Looking through crystals that contain magnesium for the target shear modulus

Task: among 15 crystals that contain magnesium, locate one whose shear modulus lies within 2.0 GPa of 43.7 GPa. Each candidate gets its own MACE-MPA-0 calculation in MACE 0.3.16. Earlier calculations supply the formation energy of the candidates. They appear in the following table.

```
candidate           formation energy (eV/atom)
MgZr2O5 (Cmcm)                         -3.3220
MgHgSi2S6 (R3)                         -0.5215
MgZn2CdTe4 (P3m1)                      -0.5821
Mg6Te5Se (P31m)                        -0.9620
MgGe2O5 (P-1)                          -2.0804
MgSnAsP (R3m)                          -0.3061
MgZnCd2O4 (Cmc2_1)                     -1.6469
MgHg3S4 (Pm)                           -0.4497
Mg10CdPb (P-62m)                       -0.0266
MgZn4O5 (Imm2)                         -1.8064
MgAl2N2 (R-3m)                         -0.9566
MgSnPb4Te6 (P-3m1)                     -0.4695
Mg2ZnCdO4 (Amm2)                       -2.0172
MgSiN2 (P3m1)                          -0.8829
MgZnBi4O12 (Pm)                        -1.1589
```

Earlier results for crystals that contain magnesium show that those with a higher formation energy mostly have a lower shear modulus. This guides the choice of candidates. The calculation for MgSnPb4Te6, our first pick, gives 20.5 GPa. Too low. We pick MgZnCd2O4 with a lower formation energy of -1.6469 eV/atom and obtain 28.0 GPa. Since the value is too low, we try MgGe2O5, which has a lower formation energy (-2.0804 eV/atom). Result: 78.9 GPa. From the last two results, a straight line places the target at a formation energy of about -1.7806 eV/atom. MgZn4O5, with -1.8064 eV/atom, lies closest and yields 42.6 GPa. That settles it. This crystal is the one sought, found after four runs.